Finding a target effective hole mass among crystals of four elements

We look for a crystal with an effective hole mass of 2.296 mₑ within 0.070 mₑ among 15 crystals of four elements. Each candidate gets its own LDA calculation in VASP 6.6.1. Before these calculations, PBEsol relaxes the crystal structures.

For each candidate, the table gives the minimum direct gap known from earlier calculations.

```
candidate	structure	minimum direct gap (eV)
ScZnInO4	R3m	1.8
Ba3Y2O5F2	I4/mmm	3.6
AlGa4InP6	R3	1.2
YScSi2O7	C2	4.8
LaYAl2O6	I-42m	3.6
Zr2HfSnO8	Amm2	3.0
BaSrZr2O6	Amm2	3.4
LaYTa2O8	C2	4.0
TiSi2Ge3N8	Pm	2.2
Ba3In2O5F2	I4/mmm	2.6
LaAl2BiO6	R32	2.7
ZnSiCS	R3m	2.0
YAlAg2H8	I-4	0.7
Sr2HfSnO6	P4/m	4.0
AlGa2In2P5	Imm2	1.1
```

We let earlier results guide the choice: for crystals of four elements, the effective hole mass is mostly larger where the minimum direct gap is larger. We start with AlGa2In2P5, which gives 0.199 mₑ. We need a larger minimum direct gap and take YScSi2O7, with 4.8 eV. It returns 2.304 mₑ. This meets the target 2.296 mₑ, so this crystal is the one we look for. The search ends after two runs.